Calculations with PBEsol in the unnamed plane-wave code are made for one candidate after another, to find which of 10 crystals of space group Cmmm has a Debye temperature of 538.9 K within 10.0 K. From earlier calculations, the candidates have the following values of mean nearest-neighbour distance.

\begin{tabular}{lr}
\hline
candidate & mean nearest-neighbour distance (Å) \\
\hline
Al3Rh5 & 2.553 \\
Mn3Cd2Re3Ge4 & 2.551 \\
ZrHfCo4Si4 & 2.346 \\
InMoO4 & 1.975 \\
GeSnO4 & 1.929 \\
InWO4 & 1.977 \\
Cs2Pb2I3Br3 & 3.162 \\
In3Ni2Au & 2.648 \\
ZrHf2NbN4 & 2.238 \\
TaAl6W & 2.693 \\
\hline
\end{tabular}

Previous calculations on crystals of space group Cmmm show a tendency for the Debye temperature to be lower when the mean nearest-neighbour distance is larger, and this informs the selection.

1. First, TaAl6W is calculated, giving 491.4 K.
2. As the value is below the target, Al3Rh5 is tried next, having a smaller mean nearest-neighbour distance (2.553 Å). It yields 428.3 K.
3. Against the rule of thumb, Al3Rh5 lies further from the target. Other factors besides the mean nearest-neighbour distance evidently play a part, and the search goes on. Since the result is too low, ZrHf2NbN4 is chosen next for its smaller mean nearest-neighbour distance of 2.238 Å. The result is 571.9 K.
4. Drawing a straight line through the two latest results gives a mean nearest-neighbour distance of about 2.310 Å. ZrHfCo4Si4, with 2.346 Å, is closest among those left and yields 543.4 K.

This crystal is the one sought, and the search ends here.